For BAs (zinc blende), the pressure giving a volume per atom of 13.459 Å³, within 0.050 Å³, is located through r2SCAN calculations in GPAW 26.7.0. Calculations can be set up at 0, 3, 6 and 12 GPa and at no other settings.

The first run, at 12 GPa, gives 12.748 Å³. Pressure lowers the volume per atom. As the value is too low, 3 GPa is the next setting to try. It gives 13.432 Å³. That meets the target within the tolerance. The search stops here after two runs.